Finding the thickness of a film with (001) faces that gives MoSi2 (I4/mmm) the wanted mean nearest-neighbour distance

The aim here is to find the thickness of a film with (001) faces at which MoSi2 (I4/mmm) has a mean nearest-neighbour distance of 2.5452 Å, within 0.0040 Å. The calculations use PBEsol in VASP 6.6.1. The available runs cover 3.9, 7.8, 11.7 and 15.6 Å, and nothing in between or beyond.

Starting at 3.9 Å, we get 2.4775 Å. At the end of the range, the first run gave a value that is too low. That leaves settings on one side only. Next is 7.8 Å, which gives 2.5237 Å. The last step went the right way but not far enough, so the next run goes further, to 11.7 Å. It gives 2.5426 Å. This lands within the tolerance around the target of 2.5452 Å, so no further runs are needed.